I looked for the share of In replaced by Al at which InSb (zinc blende) has a band gap of 2.55 eV, allowing 0.08 eV either way, using PBE0 in VASP. Before these calculations, the structures were relaxed with r2SCAN. The calculations can only be carried out at 0, 25, 50, 75 and 100 %, so the answer is limited to these settings.

A first run at 0 % gave a value of 1.04 eV. 25 % was tried next, because the first run, made at the end of the range of settings, gave a value that was too low and left candidates on one side only. It gave 1.52 eV. Drawing a straight line through the last two results, one arrives at about 79 %. The closest setting available is 75 %, and it gave 2.30 eV. A linear estimate from the last two runs places the target at about 91 %. I ran the nearest available setting, 100 %, and obtained 2.57 eV. With this result the target is met within the tolerance, after four runs.